Dependence of the volume per atom of ReTeS (F-43m) on the biaxial strain in the (001) plane and choice of a working point

Target: a volume per atom of 22.10 Å³ for ReTeS (F-43m), within 0.04 Å³, reached by adjusting the biaxial strain in the (001) plane. Method: PBE, in VASP. Within this protocol, a run can be made at each of -0.75, 0, +0.75 and +1.5 %, and at no setting outside this list.

Starting at 0 %, the result is 21.99 Å³. So far the result is too low. It is known that stretching a crystal usually gives it more volume. The search therefore continues with +1.5 %, and the calculation returns 22.36 Å³. From the last two results a linear estimate of +0.45 % follows. The nearest available setting to this is +0.75 %, which gives 22.18 Å³. The target of 22.10 Å³ lies between the results for 0 % and +0.75 %, which are neighbouring settings, but neither result is within the tolerance. The closest is +0.75 %, with 22.18 Å³. A straight line between the two results reaches the target at about +0.43 %.